### Strain along [1-100] under uniaxial stress and the volume per atom of Ta2Nb3VN6 (P3m1)

The task is to find the strain along [1-100] under uniaxial stress at which the volume per atom of Ta2Nb3VN6 (P3m1) reaches 10.425 Å³, within 0.009 Å³. PBEsol calculations in VASP provide the answer. The setup permits calculations at 0, +1, +2 and +3 % and at no other settings.

Starting at 0 %, the result is 10.310 Å³. The current result is too low, and stretching a crystal usually gives it more volume. The search therefore tries +1 % next and obtains 10.364 Å³. A linear estimate from the last two results points to roughly +2.1 %, so the next run goes to +2 %, the closest available setting, and returns 10.426 Å³. The result lies within the tolerance, which ends the search after three runs.